For NbS3 (P-1), we look for the biaxial strain in the (001) plane at which the band gap equals 0.51 eV within a tolerance of 0.01 eV. The answer is found by running GFN1-xTB calculations in tblite at several settings. Structural relaxation was done in a separate, earlier step with HSE06+D3, and the values here were computed on the resulting structures. Runs can be carried out at -1.6, -0.8, 0, +0.8 and +1.6 % and at no other settings.

At -1.6 %, the starting point, the calculation yields 0.58 eV.

The search began at one end of the settings, where the result turned out too high. Only one direction was left open after that, and the following run, at 0 %, gave 0.55 eV.

A linear estimate from the last two runs places the target near +2.13 %, so the next run is made at the nearest available setting, +1.6 %. It yields 0.48 eV.

From a straight line through the previous two points, the target should lie at about +0.91 %. The run at +0.8 %, the closest setting available, returns 0.51 eV.

As this lies within the tolerance of the target, the search ended at this point.